KLaCr2O6 (P4/mmm): vary pressure until the lattice parameter a is 3.8541 Å (tolerance 0.0030 Å). Calculated with PBE using the unnamed plane-wave code. Runs are available only at 0, 2, 4 and 8 GPa.

First run at 8 GPa gives 3.8237 Å. The result is too low, and pressure usually shortens the lattice parameters. That points to 4 GPa, which was run next and gives 3.8527 Å. That meets the tolerance. No further runs needed.